### Search for a target band gap among crystals that contain selenium

The aim is to find, among 10 crystals that contain selenium, one with a band gap of 1.155 eV to within 0.050 eV. Candidates are calculated one after another using r2SCAN in GPAW.

Values of the formation energy, taken from earlier calculations, are shown for every candidate in the table.

```
candidate             formation energy (eV/atom)
CrGe2Se2S (Immm)                           −0.32
Ag4SeSO8 (F222)                            −0.74
Ga3AuAs2Se2 (P-4m2)                        −0.40
Cd3Hg3SeS5 (P3m1)                          −0.54
Mg3Zn3Se4S2 (P-4m2)                        −1.20
Pb2SeS (P4/nmm)                            −0.67
CdPb3Te2Se2 (P2_1/m)                       −0.55
ZnPbSe2 (P4mm)                             −0.40
Ag3Bi2AsSe6 (P-3m1)                        −0.22
GeSnSe4 (Imma)                             −0.27
```

Earlier results for crystals that contain selenium show that those with a higher formation energy mostly have a smaller band gap, and this guides the choice.

First in line is GeSnSe4. Its calculated band gap is 0.000 eV. The value is below the target. Moving to a lower formation energy, the search turns to Ag4SeSO8 (−0.74 eV/atom), which gives 1.143 eV. This crystal is therefore the one sought, and the search ends.